A value of the share of As replaced by P is looked for at which the density of AlGa3In2As6 (C2) lies within 0.05 g/cm³ of 3.98 g/cm³. The calculations are done in VASP 6.6.1 with PBE. For this question, the settings at which runs can be carried out are 0, 16.7, 50, 83.3 and 100 %, and no others.

At 50 %, the first run gives 4.52 g/cm³. Since the value is too high and the right direction is not yet known, a second run is made at 0 %. This gives 4.97 g/cm³. The last step was in the wrong direction. For this reason the next calculation is made at 83.3 %, on the other side, and 4.18 g/cm³ is found. Since the last step was in the right direction but too short, the next run is made at 100 %, further along. It gives 4.00 g/cm³. The target is therefore met within the tolerance, and the search ends here after four runs.

The runs are collected in the following table in the order in which they were carried out.

| share replaced (%) | density (g/cm³) |
|---|---|
| 50 | 4.52 |
| 0 | 4.97 |
| 83.3 | 4.18 |
| 100 | 4.00 |